**Finding the biaxial strain in the (0001) plane that gives NbN (WC type) a chosen volume per atom**

The question was at which biaxial strain in the (0001) plane the volume per atom of NbN (WC type) reached 10.96 Å³, within 0.02 Å³. We answered it with LDA calculations in SIESTA 5.4.2. The answer had to come from runs at 0, +0.75, +1.5 and +2.25 %. Those were the only settings allowed.

At 0 %, the first run gave 10.55 Å³. We had a value that was too low. The physics was clear: stretching a crystal usually gives it more volume. So +0.75 % came next. Its result was 10.68 Å³. We drew a straight line through the last two results. It hit the target near +2.37 %. We ran the closest setting, +2.25 %, and got 10.95 Å³. This lay within the tolerance of the target, so we stopped.